For GaN5O14 (I-4), the pressure is varied until the minimum direct gap comes to 1.61 eV, within 0.04 eV. The calculations use rev-vdW-DF2 in VASP. No settings other than 0, 1.5, 3 and 4.5 GPa can be run.

At 0 GPa, the result is 1.49 eV. Because the first run sat at the edge of the range and its value was too low, the search can only move in one direction. 3 GPa is next and yields 1.81 eV.

A straight line through the last two runs reaches the target at about 1.1 GPa. The nearest available setting is 1.5 GPa, which gives 1.68 eV. Result: no setting within tolerance. Best available is 1.5 GPa at 1.68 eV. The target of 1.61 eV falls between 0 GPa and 1.5 GPa, and a linear fit between them gives about 0.9 GPa.

The table lists every run above in the order of execution.

```
pressure (GPa)  minimum direct gap (eV)
0                                  1.49
3                                  1.81
1.5                                1.68
```